Calculations with Quantum ESPRESSO at the PBE level were used to find the biaxial strain in the (0001) plane for which the volume per atom of ZnS (wurtzite) lies within 0.04 Å³ of 20.71 Å³. Only a fixed set of settings could be run, namely -1, 0, +1 and +2 %.

My first calculation was made at −1 % and gave 19.87 Å³.

The last result was too low, and because stretching a crystal usually gives it more volume, the following run used 0 %. It returned 20.14 Å³.

From a straight line through the previous two runs, I estimated about +2.1 %. The nearest setting available was +2 %, where the value came out as 20.71 Å³.

The result meets the target of 20.71 Å³ within the tolerance, which ended the search after three runs.